### Minimum direct gap among crystals that contain lead

Among 11 crystals that contain lead, one is sought whose minimum direct gap equals 0.673 eV, to within 0.080 eV. Candidates are calculated one after another with PBEsol, using VASP.

For each candidate the volume per atom is known from prior calculations, as set out below.

```
candidate           volume per atom (Å³)
CaTi2PbO6 (I-42m)                 11.594
GePbTeS (R3m)                     25.992
TiPbTeO2 (P4mm)                   19.129
Zn5PbTe6 (P3m1)                   30.302
ZrHfPb2O6 (Pm)                    14.267
SrSn2PbO6 (Amm2)                  13.467
Pb5SeS4 (R-3m)                    26.216
CaPb3Se2S2 (R-3m)                 26.420
Ce2SnPbO6 (R3)                    16.206
La2TiPbO6 (R-3)                   14.731
CaScPbBiO6 (F-43m)                13.826
```

The choice of candidates rests on earlier findings for crystals that contain lead, according to which their volumes per atom and minimum direct gaps mostly vary in opposite directions. Starting with Ce2SnPbO6, the calculated minimum direct gap amounts to 1.247 eV. Since the value exceeds the target, the search turns to a crystal with a larger volume per atom, namely TiPbTeO2 (19.129 Å³). The result is 0.718 eV. The value lies within the tolerance of the target, and the crystal sought has been identified after two runs.